The aim is to find the pressure at which Pb3SeO6 (Cmcm) reaches a lattice parameter c of 5.82 Å, to within 0.01 Å. We use rVV10 calculations, run in the unnamed code. The workflow supports runs at 0, 1.5, 3 and 6 GPa and at no other settings.

At 0 GPa, the first run gives 5.99 Å.

The value so far is too high. Since pressure usually shortens the lattice parameters, the next setting to try is 3 GPa, which gave 5.89 Å.

From a straight line through the two latest points, the target should lie near 5.1 GPa. At 6 GPa, the nearest available setting, we get 5.82 Å.

The run at 6 GPa gives 5.82 Å, which meets the target. The search took three runs.

Here is a summary of all the runs above, listed in the order we ran them.

| pressure (GPa) | c (Å) |
|---|---|
| 0 | 5.99 |
| 3 | 5.89 |
| 6 | 5.82 |